Picking one of the crystals of four elements by its effective electron mass

We search 8 crystals of four elements for an effective electron mass of 0.557 mₑ, allowing a deviation of 0.020 mₑ. The calculations, one candidate at a time, use LDA in FLEUR. Before these calculations, all structures were relaxed with a different method, PBE. Before starting, we gather the minimum direct gap of each candidate from earlier calculations in the following table.

```
candidate           minimum direct gap (eV)
TlBiTeSe (C2/m)                         0.3
SnPb2Te2Se (P-3m1)                      0.4
Zn4TeSe2S (I-4)                         0.9
LaYMgO4 (I4mm)                          2.8
LaZnPO (P4/nmm)                         0.5
La2AlGaO6 (R-3)                         4.3
ScAl2BiO6 (R3)                          3.0
LaYGa2O6 (P4/mmm)                       3.1
```

We can guide the search with a trend seen in earlier results for crystals of four elements: where the minimum direct gap is larger, the effective electron mass is mostly larger as well. As a first candidate we take ScAl2BiO6, which gives 0.624 mₑ. Because the value is above the target, we look for a smaller minimum direct gap and take LaYMgO4 (2.8 eV). Its result is 0.549 mₑ. This crystal is therefore the one we were looking for, and the search ends here.